## Which biaxial strain in the (0001) plane brings Al2SbP (R3m) to the target mean nearest-neighbour distance?

This part looks for the biaxial strain in the (0001) plane that gives Al2SbP (R3m) a mean nearest-neighbour distance of 2.4642 Å, within 0.0008 Å. All runs use PBE in VASP 6.6.1. We can only run the calculation at -1, -0.5, 0, +0.5 and +1 %.

We start at 0 %, which gives 2.4681 Å.

So far the result is too high. We know that stretching a crystal usually moves its atoms apart, and that points the search toward -1 %. The run with -1 % gave 2.4597 Å.

The linear estimate from the last two runs is about -0.46 %. The nearest setting we can use is -0.5 %, and it gives 2.4639 Å.

This meets the target of 2.4642 Å within the tolerance, so no further runs are needed.

The table below lists every run from this section in the order it was carried out.

| strain (%) | mean nearest-neighbour distance (Å) |
|---|---|
| 0 | 2.4681 |
| -1 | 2.4597 |
| -0.5 | 2.4639 |